A wanted mean nearest-neighbour distance among crystals of space group P31m

I look for a mean nearest-neighbour distance of 1.8551 Å, within 0.0200 Å, among 11 crystals of space group P31m. Each candidate is calculated separately with PBE in VASP. The mean atomic mass is known in advance for all candidates:

```
candidate      mean atomic mass (u)
Al5GaAs6                         55
B6Sb3As2P                        51
Hf2TiSi3C6                       47
B6Sb3AsP2                        47
HfTi2Si3C6                       36
Al3GaIn2N6                       39
Mg3Si2SnN6                       28
HfSn5C6                          70
TaNbN2                           75
Mg3Cd3Te2SeS3                    70
Zn5BeO6                          36
```

For crystals of space group P31m, I know from earlier results that the mean nearest-neighbour distance is mostly larger when the mean atomic mass is higher. I pick candidates accordingly.

The first calculation, for HfSn5C6, gives 2.1914 Å.

That is above the target. Next is Hf2TiSi3C6, with a lower mean atomic mass of 47 u. Result: 1.9460 Å.

The last two results, joined by a straight line, point to a mean atomic mass of about 38 u. I pick Al3GaIn2N6, at 39 u, and get 1.9525 Å.

The rule of thumb fails for Al3GaIn2N6: its result moved away from the target. The mean atomic mass alone is not enough. I continue. Because the result is too high, HfTi2Si3C6 is calculated next. Its mean atomic mass of 36 u is lower, and it yields 1.9356 Å.

The result is above the target, so the next pick has a lower mean atomic mass. That is Mg3Si2SnN6, with 28 u, and it gives 1.8542 Å.

This crystal fits, which ends the search.